# Effective electron mass among crystals of space group Pm that contain arsenic

Question: which of 12 crystals of space group Pm that contain arsenic has an effective electron mass of 0.054 mₑ, within 0.006 mₑ? The effective electron mass is calculated with r2SCAN in GPAW, one candidate at a time.

The table lists the band gap of each candidate. The values come from earlier calculations.

```
candidate       band gap (eV)
Al6Sb3As2P               1.03
Al3Ga2In5As10            0.58
AlIn2As3                 0.75
AlInAsP                  1.48
AlGa2As3                 1.39
AlIn5As5P                0.49
Al7Ga2InSb6As4           0.77
Al3GaInAs5               1.27
Al6Sb4AsP                0.93
Al2Ga3InAs6              1.07
Al5Ga2In3As10            1.05
Al6As5P                  1.71
```

Earlier results for crystals of space group Pm that contain arsenic show a trend. Those with a larger band gap mostly have a larger effective electron mass. This guides the choice.

The first candidate is Al6As5P. Its effective electron mass comes out at 0.312 mₑ. Since the result is too high, the next candidate has a smaller band gap. This is AlIn5As5P, with 0.49 eV. Its result: 0.040 mₑ. Linear estimate from the last two results: a band gap of about 0.55 eV. The nearest remaining candidate is Al3Ga2In5As10 (0.58 eV). Result: 0.058 mₑ. The result is within the tolerance. The search ends with this crystal.